**Searching among crystals of space group Pm for a target shear modulus**

Which of 9 crystals of space group Pm has a shear modulus of 18 GPa, within 1 GPa? To find out, the shear modulus was calculated for one candidate after another with MACE-MPA-0+D3(BJ) in MACE. The table below lists the volume per atom of each candidate, taken from earlier calculations.

| candidate | volume per atom (Å³) |
|---|---|
| Bi4Sb4TeSe5S6 | 26.50 |
| ZnIn6SiN8 | 14.63 |
| Bi3SbTe4Se2 | 31.60 |
| Bi4Te3Se2S | 30.86 |
| HfPtSe2S2 | 21.62 |
| Ga2In6Te3Se5 | 30.49 |
| Sc2AlGaIn2N6 | 10.89 |
| W3MoTe3SeS4 | 20.38 |
| Al4Ga2As3P3 | 21.44 |

The choice of candidates was guided by earlier results for crystals of space group Pm, in which a larger volume per atom is mostly accompanied by a lower shear modulus.

The search started with Al4Ga2As3P3, giving a shear modulus of 39 GPa. The value is above the target, so the next candidate has a larger volume per atom. This is Bi4Sb4TeSe5S6 (26.50 Å³), which gives 16 GPa. The result falls short of the target, so HfPtSe2S2 was chosen for its smaller volume per atom (21.62 Å³). It gives 18 GPa. This lies close enough to the target of 18 GPa, so the search ended with this crystal after three runs.